## Selecting from crystals that contain arsenic on the basis of mean nearest-neighbour distance

This study searches 13 crystals that contain arsenic for a mean nearest-neighbour distance of 1.84 Å within 0.03 Å. Each candidate is evaluated in turn with revPBE as implemented in SIESTA 5.4.2. The mean atomic mass, already known for every candidate, is listed below.

```
candidate          mean atomic mass (u)
Al3As2P (Imm2)                       44
LaCuAsCl (R3m)                       78
GaB2As3 (Imm2)                       53
NiAs2 (Pnnm)                         70
BaCo2AsPO8 (R3)                      38
NiAs (NiAs type)                     67
Lu2TaAsO8 (Cm)                       61
ZnSnAs2 (I-42d)                      83
AlGa5As6 (Cm)                        69
Al2SbAs (P-4m2)                      63
Al3SbAs2 (Imm2)                      59
Al3As2P (P3m1)                       44
CsHg4As3 (P4/mmm)                   145
```

The choice of candidates is guided by the observation, from earlier results for crystals that contain arsenic, that a higher mean atomic mass tends to coincide with a larger mean nearest-neighbour distance. The search starts with Al2SbAs, yielding 2.58 Å. With the value too high, a lower mean atomic mass is sought, and BaCo2AsPO8 (38 u) is selected. It returns 1.82 Å. As this matches the target within the tolerance, the crystal sought has been found and the search terminates.